Using VASP 6.6.1 and PBEsol, a series of runs was performed on Hf2GeO6 (C222) to locate the pressure at which its lattice parameter c equals 6.449 Å within 0.002 Å. Calculations are available only at 0, 0.5, 1 and 2 GPa.

The value obtained at 0 GPa, the starting point, is 6.480 Å. The result up to this point is too high. Given that pressure usually shortens the lattice parameters, the setting 1 GPa is taken next, and it gives 6.461 Å.

The last two runs, joined by a straight line, point to approximately 1.63 GPa. At 2 GPa, the closest available setting, the value is 6.448 Å. This result is close enough to the target, within the stated tolerance, and the search ends at this point.